For YSc4N5 (Immm), which biaxial strain in the (001) plane brings the strain normal to the plane to 0.80 %, within 0.08 %? We calculate it with PBEsol, using VASP. Any run has to use one of -1.6, -0.8, +0.8 and +1.6 %. Settings in between are not available.

The first calculation is at +0.8 %, and it gives -0.38 %.

The value so far is too low. Since a crystal that is stretched in a plane usually gets thinner across it, the next setting to try is -1.6 %, and it gives 0.82 %.

That is inside the tolerance. No further runs are needed.

For exactly 0.80 %, interpolation gives a setting of about -1.560 %.